The search concerns 13 crystals that contain indium, of which one with an elastic constant C11 of 212.1 GPa (within 8.0 GPa) is wanted. Each elastic constant C11 is calculated separately with SevenNet-l3i5+D3(BJ) in SevenNet 0.13.0.

The table below lists the formation energy of the candidates as known from earlier calculations.

| candidate | formation energy (eV/atom) |
|---|---|
| YInO3 (R32) | −2.59 |
| GaInN2 (P3m1) | −0.25 |
| Ga3InTe4 (P3m1) | −0.29 |
| ScGa2InO6 (P-3m1) | −2.28 |
| Sc2GaInN4 (P-42m) | −0.99 |
| Ga2InCuO4 (P-6m2) | −1.39 |
| Ga3In2SbAs4 (R3m) | −0.17 |
| ScZnInO4 (R3m) | −2.23 |
| Sc2AlInO6 (P-6m2) | −2.88 |
| GaInS2 (R3m) | −0.63 |
| GaInS2 (P6_3mc) | −0.63 |
| AlInCdO4 (R3m) | −1.94 |
| ScInO3 (R-3) | −2.61 |

It is known from earlier results for crystals that contain indium that the elastic constant C11 is mostly lower when the formation energy is higher. The search is directed accordingly.

The first candidate is ScGa2InO6, for which an elastic constant C11 of 267.6 GPa is obtained. This is too high, so a crystal with a higher formation energy is taken next: Ga2InCuO4, with −1.39 eV/atom. It gives 202.7 GPa. The value lies below the target. The next candidate, AlInCdO4, has a lower formation energy (−1.94 eV/atom) and yields 208.4 GPa. This crystal is therefore the one sought, and the search is ended.